Question: which of 10 crystals that contain oxygen reaches a formation energy of -1.79 eV/atom, within 0.09 eV/atom? I compute candidates one by one using LDA in CP2K 2026.2.

Earlier calculations give the volume per atom of each candidate:

\begin{tabular}{lr}
\hline
candidate & volume per atom (Å³) \\
\hline
Sc2O3 (R-3) & 11.8 \\
TiO2 (P3\_221) & 19.1 \\
AlGa2Cu3O6 (C2/m) & 10.4 \\
YAlO3 (I4/mcm) & 9.7 \\
SnPbBi2O6 (R-3) & 15.6 \\
Zr2TiO6 (P-3m1) & 10.0 \\
Ca6GeSnO2 (P4/mmm) & 20.6 \\
ZrTiPb2O6 (I4mm) & 12.9 \\
CuPbO2 (P4mm) & 14.3 \\
ZnSn2O3 (C2/m) & 15.6 \\
\hline
\end{tabular}

Guide for the choice: in earlier results for crystals that contain oxygen, crystals with a larger volume per atom have mostly had a higher formation energy. The search begins with Sc2O3, with a formation energy of -3.86 eV/atom. Below the target, so the next candidate should have a larger volume per atom. TiO2, at 19.1 Å³, gives -3.17 eV/atom. The result is below the target. Next is Ca6GeSnO2, whose volume per atom is larger at 20.6 Å³. It gives -1.76 eV/atom. At -1.76 eV/atom, Ca6GeSnO2 meets the target of -1.79 eV/atom, after three runs.